We want the share of Ta replaced by Nb that brings the density of TaRh3 (Cu3Au type) to 13.34 g/cm³, to within 0.10 g/cm³. Calculations with MS1 in VASP 6.6.1 are used to find it. Only the settings 0, 25, 50, 75 and 100 % can be used for runs.

A first run at 75 % yields 12.28 g/cm³. That falls short of the target. To learn which way to move, we run a second calculation at 100 % and obtain 11.63 g/cm³.

Drawing a straight line through the last two results, we expect the target near 34 %. We run the closest available setting, 25 %, and get 13.58 g/cm³. The target is bracketed by the runs at 25 % and 75 %. A run at 50 %, in between, gives 12.93 g/cm³. No available setting meets the tolerance. The neighbouring settings 25 % and 50 % bracket the target of 13.34 g/cm³, yet both miss it. Of these, 25 % comes closest with 13.58 g/cm³. Interpolating linearly between their results puts the target at about 34 %.